## Which biaxial strain in the (0001) plane gives ZrHfMoN3 (P3m1) the mean nearest-neighbour distance we want

Here's the question. At what biaxial strain in the (0001) plane does the mean nearest-neighbour distance of ZrHfMoN3 (P3m1) reach 2.168 Å, within 0.002 Å? We answer it with LDA calculations in Quantum ESPRESSO. The choices are -2.4, -1.2, 0, +1.2 and +2.4 %. Those are the only settings we can run.

At 0 %, the result is 2.180 Å. That's our starting point.

The last value was too high. We know stretching a crystal usually moves its atoms apart. That tells us the side to search. −1.2 % is next, and it gives 2.169 Å. Close enough to 2.168 Å. We can stop.